The lattice parameter c of TaNb4CN4 (Amm2) as a function of pressure

My aim in this section is to find the pressure at which TaNb4CN4 (Amm2) attains a lattice parameter c of 25.540 Å, to within 0.020 Å. The calculations were done with PBE, using VASP 6.6.1. The available data are limited to the settings 0, 4, 8 and 12 GPa.

The first run, at 0 GPa, gives 25.765 Å. The value so far is too high. Since pressure usually shortens the lattice parameters, I move to 8 GPa, which gives 25.534 Å.

This meets the target of 25.540 Å within the tolerance, which concludes the search. By interpolation, the setting that gives exactly 25.540 Å lies near 7.79 GPa.